The task is to find the biaxial strain in the (0001) plane at which Re3MoTe4S4 (R3m) has an in-plane stress of -2.37 GPa, to within 0.40 GPa, using calculations with PBE in VASP 6.6.1. The set of possible settings is fixed: runs can be made at -3, -1.5, +1.5 and +3 %, but not at any other value.

As a starting point we take +1.5 %, and the result is 1.85 GPa.

Our current result is too high, and we know that more stretching needs more tensile stress. This tells us which side of the range to search, and the next run, with -1.5 %, gives -2.15 GPa. That is close enough to the target of -2.37 GPa, and the search stops after two runs.